Suppose we need a substitution energy of -1.1 eV, within 0.2 eV, and have 10 point defects in crystals that contain carbon to choose from. Using r2SCAN+rVV10 in the unnamed plane-wave code, we calculate the substitution energy of one candidate after another. Earlier calculations give the change in volume per atom of each candidate:

```
candidate  crystal structure                      defect  change in volume (%)
WC                   WC type   O-doped, cell of 36 atoms                   0.0
Y2CN2O2             P6_3/mmc  Si-doped, cell of 42 atoms                   1.8
Al4C3                   R-3m  Sb-doped, cell of 63 atoms                   3.9
Nb2Si3C5                P3m1   N-doped, cell of 40 atoms                  -0.4
GeSn6C5                 P3m1   B-doped, cell of 36 atoms                   0.4
ZnCN2                  I-42d  As-doped, cell of 32 atoms                   5.3
Ta2GaC              P6_3/mmc  Zr-doped, cell of 32 atoms                   1.0
ThNi2B2C              I4/mmm  Co-doped, cell of 30 atoms                  -0.2
Y2C3N6                  C2/m  Se-doped, cell of 33 atoms                   5.0
Zr5Al2C3                R-3m   N-doped, cell of 30 atoms                  -0.7
```

Among point defects in crystals that contain carbon, a larger change in volume per atom mostly goes with a higher substitution energy, according to earlier results. This helps us choose.

Candidate one is Si-doped Y2CN2O2, and its substitution energy is 1.8 eV. Since the value is too high, the next candidate has a smaller change in volume per atom: N-doped Zr5Al2C3 with -0.7 %, giving -2.1 eV. This lies below the target. A crystal with a larger change in volume per atom comes next, namely O-doped WC (0.0 %), and the result is -1.9 eV. That is too low, so the next crystal should have a larger change in volume per atom: B-doped GeSn6C5, with 0.4 %. It gives -1.1 eV. This is the crystal we were looking for.